The aim was to find the pressure at which the mean nearest-neighbour distance of AlCdS2Cl (P2/m) reached 2.4389 Å, within 0.0020 Å. Each run was a SevenNet-l3i5 calculation in SevenNet. The calculations could be set up only at the following settings: 0, 1.5, 3 and 4.5 GPa.

A first run was made at 0 GPa, giving 2.4678 Å. The last value was too high. The next setting, 1.5 GPa, was taken from the side indicated by the fact that pressure usually brings the atoms closer together, and the run gave 2.4527 Å. From the last two runs, a linear estimate placed the target near 2.9 GPa. The closest setting that could be used was 3 GPa, where the value was 2.4396 Å. The result matched the target of 2.4389 Å within the tolerance, and no further runs were made.